The aim is to find, among 14 crystals of space group R3, one with a density of 8.2 g/cm³, within 0.2 g/cm³. Candidates are calculated one by one with PBEsol in VASP 6.6.1.

For all candidates, the mean atomic mass is known beforehand:

```
candidate,mean atomic mass (u)
Li2Ta2Te3O3,80.66
Pd4Sb4Te3Se,114.54
Ga2InSb3,103.26
FeSnBi2O6,68.85
Ce2SnPbO6,70.21
YAl2Ga5O12,34.17
FeCuSn2O6,45.28
Al2Ga3InP6,46.98
Nb3AlPtW3,131.54
ZnGeSn2O6,47.14
Li2TiMoO6,25.37
InNi2BiO6,53.72
MgZn3Cd2O6,45.10
AlGa5As4P2,61.44
```

For crystals of space group R3, previous results link a higher mean atomic mass to a higher density in most cases, which informs the next choice.

The first candidate is MgZn3Cd2O6, with a calculated density of 5.7 g/cm³. The value is below the target, so Li2Ta2Te3O3 comes next. Its mean atomic mass, 80.66 u, is higher, and its result is 7.3 g/cm³. Linear estimate: mean atomic mass about 100.66 u. Nearest remaining candidate: Ga2InSb3, at 103.26 u. Result: 5.6 g/cm³. The result for Ga2InSb3 lies further from the target, although the mean atomic mass suggested otherwise. The search continues with this in mind. To bring the value up, Nb3AlPtW3 is taken next, with a higher mean atomic mass of 131.54 u. It gives 13.6 g/cm³. Joining the last two results by a straight line, the target corresponds to a mean atomic mass near 112.45 u. Next is Pd4Sb4Te3Se, at 114.54 u, giving 8.4 g/cm³. This crystal meets the criterion, so no further candidates are checked.